## Crystals that contain indium: selection by formation energy

The question addressed was which of 9 crystals that contain indium would have a formation energy of -0.5093 eV/atom with a tolerance of 0.0600 eV/atom. Calculations with PBEsol in GPAW were performed on one candidate at a time. The following table gives the mean atomic mass of each candidate, which was known before the search began.

| candidate | structure | mean atomic mass (u) |
|---|---|---|
| Cs2AlInBr2Cl4 | I4/mmm | 70.92 |
| InSe | Pnma | 96.90 |
| In4Si3O12 | I-43d | 38.71 |
| AlGa2In3Sb3As3 | P31m | 91.74 |
| Al5InN6 | R3 | 27.81 |
| In5AuS8 | F-43m | 73.40 |
| Al3In2As4P | Imm2 | 64.12 |
| ZnIn2 | I4/mcm | 98.34 |
| InNi3N | Pm-3m | 60.98 |

Earlier work on crystals that contain indium had shown a general tendency for a higher mean atomic mass to accompany a higher formation energy, and the search followed this tendency.

Starting with AlGa2In3Sb3As3, the calculation gave -0.1036 eV/atom. The value lay above the target, so the search moved to a lower mean atomic mass. For In5AuS8, with 73.40 u, the calculation gave -0.5421 eV/atom. The crystal was therefore the one sought, and the search concluded.